Which biaxial strain in the (001) plane gives Ba2IrO4 (I4/mmm) a density of 8.352 g/cm³, within 0.020 g/cm³? Runs with LDA in VASP settle it. Calculations can be done at -1, 0, +1 and +2 % and at no other setting.

The first run, at 0 %, gives 8.596 g/cm³. +2 % comes next, because stretching a crystal usually lowers its density and the value so far is too high. It gives 8.360 g/cm³. That result is close enough to 8.352 g/cm³. The search stops after two runs.